## Which of the crystals that contain cobalt has the Debye temperature we want?

Among 10 crystals that contain cobalt, which one has a Debye temperature of 445 K, within 4 K? I find out with SevenNet-l3i5 calculations in SevenNet, one crystal at a time.

For each candidate, the volume per atom is known from earlier work, and I collect the values in the following table.

| candidate | structure | volume per atom (Å³) |
|---|---|---|
| Mn3FeCo4P4 | Pm | 11.203 |
| Co2Ir | Immm | 12.049 |
| Li11Co2 | I-43m | 16.473 |
| TiCoIr | Imma | 14.073 |
| BaCoCuAs2 | I-4m2 | 20.613 |
| Sc2NbCoO6 | C2/m | 12.505 |
| CoNiCu2 | Cm | 11.256 |
| Ti2MnCo | P4/mmm | 13.169 |
| TaVCo6 | P-6m2 | 11.498 |
| CoNi2Pt | Pmmm | 12.207 |

Among crystals that contain cobalt, earlier results show that a larger volume per atom mostly comes with a lower Debye temperature. So I use the volume per atom to decide which candidate to try.

My first calculation is for CoNi2Pt, which gives 363 K. I need a higher value, so I go to a crystal with a smaller volume per atom. For Mn3FeCo4P4, with 11.203 Å³, I get 445 K. With this result I have found the crystal I was looking for.